**Which biaxial strain in the (001) plane gives AlIn4As4P (Cm) the wanted band gap**

The goal is to find the biaxial strain in the (001) plane at which the band gap of AlIn4As4P (Cm) comes to 0.655 eV, give or take 0.006 eV. The tool for this is r2SCAN, run in VASP. Runs were possible at a fixed set of values, namely -1, 0, +1 and +2 %.

A first run at 0 % returns 0.629 eV. Too low, then. One point alone does not reveal the direction, so the next run is at +1 %. It returns 0.594 eV. By a linear estimate, the target lies near -0.7 %. The next run uses the closest setting, -1 %. It returns 0.653 eV. That is within the tolerance, so the search ends here.

The table below lists every run described above, in the order in which it was made.

```
strain (%)  band gap (eV)
0                   0.629
1                   0.594
-1                  0.653
```